Which of these 14 crystals of three elements has a band gap of 4.87 eV, within 0.10 eV? We calculate the band gap one candidate at a time with HSE06@PBE in GPAW 26.7.0. The atoms sit where a prior PBEsol relaxation put them. This table gives the known mean atomic mass for every candidate.

| candidate | structure | mean atomic mass (u) |
|---|---|---|
| SiGe6O8 | P6_3mc | 39 |
| K4Br2O | I4/mmm | 47 |
| Mg2SiO4 | Imma | 20 |
| K2PtI6 | P4/mnc | 115 |
| Au8SO3 | P-42m | 138 |
| Al5In3Sb8 | Cm | 91 |
| Na2Cd3Se4 | P-43m | 78 |
| Y3GaN4 | Pm | 49 |
| Ge2SnO6 | C222 | 40 |
| NaLi3I4 | Pm-3m | 69 |
| AlHSe2 | Pnma | 46 |
| KNaSe | half-Heusler | 47 |
| Mg3CdTe4 | Cm | 87 |
| RbGaH4 | I-4m2 | 27 |

In earlier results for crystals of three elements, the band gap was mostly smaller where the mean atomic mass was higher. This tells us which candidate to try next.

For Al5In3Sb8, the first candidate, the band gap is 1.41 eV. Since that is too low, we choose Mg2SiO4, with a lower mean atomic mass of 20 u, and obtain 6.61 eV. Drawing a line through the last two points, the target sits near a mean atomic mass of 44 u. AlHSe2 comes closest with 46 u and gives 3.02 eV. Below the target, so a lower mean atomic mass is next: RbGaH4 with 27 u. Result: 4.92 eV. So this crystal is the one we were looking for.